I go through 11 crystals of two elements one by one, calculating the density with PBE+SOC in SIESTA, until one is within 0.200 g/cm³ of 5.851 g/cm³.

I already have the mean atomic mass for each of them:

\begin{tabular}{lr}
\hline
candidate & mean atomic mass (u) \\
\hline
HfN (rock salt) & 96.2 \\
NaSr (CsCl type) & 55.3 \\
In2O (Pn-3m) & 81.9 \\
Na2F (CdI2 type) & 21.7 \\
MgTe (zinc blende) & 76.0 \\
CsF (rock salt) & 76.0 \\
CaSe (rock salt) & 59.5 \\
BaO (rock salt) & 76.7 \\
SrO (rock salt) & 51.8 \\
AgCl (rock salt) & 71.7 \\
CsCl (rock salt) & 84.2 \\
\hline
\end{tabular}

I go by a trend from earlier results for crystals of two elements: the ones with a higher mean atomic mass mostly also have a higher density.

For NaSr, the first candidate, the density is 2.072 g/cm³. Since the value is too low, I pick In2O, whose mean atomic mass is higher at 81.9 u. Result: 5.871 g/cm³. That is the one. I stop here.